For Sc (hcp), I searched for the thickness of a film with (0001) faces that gives a mean nearest-neighbour distance of 3.013 Å within 0.006 Å, using calculations with PBEsol in VASP. My calculations are limited to the settings 5.1, 7.6, 10.2 and 12.7 Å.

I started at 10.2 Å and got 3.113 Å. The value was above the target, but with only one run I did not know in which direction to change the setting. I therefore tried 12.7 Å next and got 3.124 Å. Since the value moved away from the target, I turned around and tried 7.6 Å, which gave 3.105 Å. I had moved in the right direction but was still short of the target, so my next run was at 5.1 Å, further along. The result was 3.011 Å. That is close enough to the target of 3.013 Å, and the search ended after four runs.